Selecting from crystals that contain tin by minimum optical phonon frequency

Target: a minimum optical phonon frequency of 143 cm⁻¹ within 4 cm⁻¹, among 10 crystals that contain tin. Each candidate is calculated in turn with PET-OMAD-S in UPET 0.3.1.

Known bulk moduli of the candidates, taken from earlier calculations, are listed below.

```
candidate   structure  bulk modulus (GPa)
Sn5Sb              Cm               53.08
LiMgRhSn        F-43m               91.60
Cs2SnI6         Fm-3m               10.85
La2ZnPd2Sn         Pc               67.40
Li3Ag3Sn2        Pmm2               59.40
CuAu2Sn3        P-3m1               85.22
Li2CuSn         F-43m               55.71
Si13Sn             R3               82.74
TiSn3Se4S4         Cm               36.62
AlSnBrN2        I-4m2              117.65
```

The search is guided by earlier results for crystals that contain tin: where the bulk modulus is higher, the minimum optical phonon frequency is mostly higher as well.

The first candidate, Cs2SnI6, gives 14 cm⁻¹. Below the target, so a higher bulk modulus is tried next. LiMgRhSn, at 91.60 GPa, gives 147 cm⁻¹. Match found after two runs: this crystal meets 143 cm⁻¹ within tolerance.